The volume per atom of BaNaCeAsO6 (F-43m) depends on the biaxial strain in the (001) plane. Which biaxial strain in the (001) plane gives 12.979 Å³, within 0.040 Å³? PBEsol calculations in GPAW 26.7.0 are used to find out. Runs are available only at -4.5, -3, -1.5 and 0 %.

First run: 0 %, giving 13.516 Å³. So far the value is too high. The search moves to −1.5 % because stretching a crystal usually gives it more volume. Result: 13.228 Å³. A straight line through the two latest runs meets the target at about −2.8 %. At −3 %, the nearest setting, the run gives 12.952 Å³. This is within the tolerance. The search ends.